For AlGa4N5 (I-4), the thickness of a film with (100) faces was sought at which the calculated surface energy equals 3.497 J/m² within 0.002 J/m². All runs used PBEsol in VASP 6.6.1. Only the settings 3.5, 7.1, 10.6 and 14.1 Å were accessible in the calculations.

At 14.1 Å, the initial value is 3.501 J/m². At the outermost setting the value already exceeded the target, which leaves settings on one side only. Of these, 10.6 Å is run next, with a result of 3.496 J/m². That is close enough to 3.497 J/m², and the search concludes after two runs.